The question considered here is at which strain along [100] under uniaxial stress the volume per atom of GaIn3Te3Se (Immm) reaches 27.453 Å³, to within 0.020 Å³. It is answered by calculations with PBEsol in VASP 6.6.1. It should be understood that results can be obtained solely at 0, +0.8, +1.6 and +2.4 %.

A first calculation at 0 % yields 27.049 Å³. The next run uses +1.6 % and gives 27.328 Å³. This setting was chosen because the value so far was too low, and stretching a crystal usually gives it more volume.

A linear estimate from the last two results places the target near +2.32 %. The run is therefore made at +2.4 %, the closest setting available, and yields 27.451 Å³. The result is thus close enough to the target, and the search is complete after three runs.